Which of 10 films with (110) faces has an electron affinity of 3.389 eV, within 0.100 eV? The electron affinity is calculated with RPBE in PySCF, one candidate at a time. Before these calculations, the structures were relaxed using PBEsol. The table lists the band gap of every candidate, as known from earlier calculations.

```
candidate	crystal structure	film	band gap (eV)
ZnSe(110)	–	8 Å, Se at the surface	2.2
LiAgCl2(110)	P4/mmm	13.3 Å	1.4
In2SbP(110)	–	8 Å, Sb at the surface	0.6
CdSe(110)	zinc blende	12.9 Å	1.4
AlSb(110)	zinc blende	8.7 Å	0.8
Cs3I2Br(110)	P4/mmm	12.5 Å	3.8
LiI(110)	rock salt	8.4 Å	3.8
Zn2TeSe(110)	–	8 Å, Te at the surface	1.9
InP(110)	–	8 Å, P at the surface	1.4
EuS(110)	rock salt	4.0 Å	1.2
```

In earlier results for films with (110) faces, band gaps and electron affinities mostly move in opposite directions, a larger band gap going with a smaller electron affinity. This guides the choice.

1. For CdSe(110), tried first, the electron affinity comes out at 4.179 eV.
2. To come down, the search turns to a larger band gap: ZnSe(110) (band gap 2.2 eV) yields 3.380 eV.

This matches 3.389 eV within the tolerance, so this crystal is the one looked for.